At which pressure does the lattice parameter a of MoN2 (P6_3/mmc) reach 2.887 Å, within 0.003 Å? I answer this with mBEEF calculations in VASP 6.6.1. The workflow only runs at a fixed set of settings, so I can choose among 0, 5, 10, 15 and 20 GPa and no other values.

My first run is at 10 GPa and gives 2.872 Å. So far the result has been too low. Pressure usually shortens the lattice parameters, which is why I chose 5 GPa for the next run. The result was 2.888 Å.

With that, the target is met and no further runs are needed. Exactly 2.887 Å would lie at about 5.31 GPa, interpolated between the runs.